For Al2Au (antifluorite), the task is to find the biaxial strain in the (110) plane at which the minimum optical phonon frequency comes to 232.2 cm⁻¹, give or take 0.7 cm⁻¹. The runs were done with PBEsol in GPAW. Since the calculations can only be done at -0.8, 0, +0.8 and +1.6 %, the question really comes down to which of these settings gets closest.

The first run, at 0 %, gives 230.3 cm⁻¹. That lies below the target, and from one run there is no way to know the right direction. So I checked +0.8 %, and it gives 225.0 cm⁻¹. That step went the wrong way, so the next run is at -0.8 %, on the other side. It gives 232.5 cm⁻¹. Since this is within the tolerance, the search is finished, with three runs in total.